Target Fermi velocity: a search among crystals of space group P-6m2 that contain ruthenium

Target: a Fermi velocity of 3.281 ×10⁵ m/s, within 0.100 ×10⁵ m/s, among 9 crystals of space group P-6m2 that contain ruthenium. Candidates are calculated sequentially with PBEsol in GPAW. Values of volume per atom from earlier calculations are available for all candidates:

```
candidate,volume per atom (Å³)
NbRuGe,15.074
CoIrRu2,12.864
ZrRuN2,10.735
VRuGe,13.804
NiPtRu2,13.174
TaRuGe,15.084
HfRuN2,10.702
TaRuN2,10.374
CoRu2Mo,13.188
```

The choice of candidate is guided by earlier results for crystals of space group P-6m2 that contain ruthenium: in these, the volume per atom and Fermi velocity mostly rise together, so a larger volume per atom points to a higher Fermi velocity.

For the first candidate, TaRuGe, the result is 5.835 ×10⁵ m/s.

As the value exceeds the target, a crystal with a smaller volume per atom is chosen next. This is ZrRuN2, at 10.735 Å³, and the result is 2.779 ×10⁵ m/s.

The last result is short of the target, so the search moves to CoIrRu2, which has a larger volume per atom (12.864 Å³). It returns 4.397 ×10⁵ m/s.

The search ends here without a match. On the basis of the results so far and the rule guiding the search, the wanted crystal should have a volume per atom between 10.735 Å³ and 12.864 Å³, but none of the candidates not yet calculated falls in that range. The closest result was that of ZrRuN2, at 2.779 ×10⁵ m/s.